# Target formation energy of Ga3InSb3P (R3m): scan over share of Sb replaced by Bi

The task was to find the share of Sb replaced by Bi at which the formation energy of Ga3InSb3P (R3m) reached -0.058 eV/atom, within 0.007 eV/atom. This was answered with calculations using PBE in Quantum ESPRESSO. Runs could be carried out only at 0, 33.3, 66.7 and 100 %.

The first run, at 33.3 %, gave -0.101 eV/atom. The value was below the target. Since a single run gave no direction, we tried 100 % next, which gave -0.012 eV/atom. A straight line through the last two runs reached the target at about 66 %. The nearest available setting was 66.7 %, which gave -0.054 eV/atom. That result was close enough to -0.058 eV/atom, so the search stopped after three runs.